Which of the 8 crystals of three elements has an estimated Vickers hardness of 14.34 GPa, to within 0.40 GPa? The estimated Vickers hardness is calculated for one candidate at a time with MACE-MPA-0 in MACE 0.3.16. The volume per atom of each candidate is known from earlier calculations and is listed below.

| candidate | structure | volume per atom (Å³) |
|---|---|---|
| In3SbP2 | I-4m2 | 29.56 |
| In3AsP2 | P3m1 | 27.63 |
| SiGe7Sn2 | R3m | 25.27 |
| Al2B3Sb5 | C2 | 22.41 |
| Si4SnC5 | I-4m2 | 11.56 |
| B5As2P3 | R3m | 12.56 |
| Ga5AsP4 | Imm2 | 21.39 |
| InBP2 | R3m | 18.27 |

For crystals of three elements, earlier calculations indicate that a lower estimated Vickers hardness mostly accompanies a larger volume per atom. The candidates are ranked accordingly.

We begin with Si4SnC5, which gives 18.54 GPa.

The result lies above the target. We therefore move to a larger volume per atom and try InBP2 (18.27 Å³), which gives 3.39 GPa.

From the last two results, a linear estimate places the target at about 13.42 Å³ in volume per atom. Among those left, B5As2P3 is nearest, with 12.56 Å³, and returns 14.08 GPa.

The value is close enough to 14.34 GPa, so this is the crystal required.